Task: find the pressure at which the density of HfO2 (P4_2/nmc) reaches 10.808 g/cm³, within 0.030 g/cm³. Each run calculates the density with PBE in Quantum ESPRESSO. Calculations can be run at 0, 2.5, 5, 7.5 and 10 GPa and at no other settings.

The first run, at 2.5 GPa, gives 10.422 g/cm³. The value is too low, and pressure raises the density. The next setting is therefore 7.5 GPa, with a result of 10.687 g/cm³. From a straight line through the last two results, the target lies near 9.8 GPa. At 10 GPa, the closest available setting, the result is 10.809 g/cm³. This is within the tolerance, so the search ends.